The question here is at which biaxial strain in the (001) plane the density of AlWO4 (Cmmm) reaches 7.652 g/cm³, within 0.010 g/cm³. We'll answer it with HSE06 calculations in the unnamed plane-wave code. Keep in mind that the choices are -0.75, 0, +0.75 and +1.5 %. We can't do a run at any other setting.

We start at 0 % and get 7.727 g/cm³. So far the result is too high. The physics helps here: stretching a crystal usually lowers its density. Following that, we pick +1.5 %, which comes out at 7.565 g/cm³. The linear estimate from the last two runs puts the target at about +0.69 %. At +0.75 %, the nearest option, we get 7.646 g/cm³. That lands inside the tolerance around the target of 7.652 g/cm³, so we stop.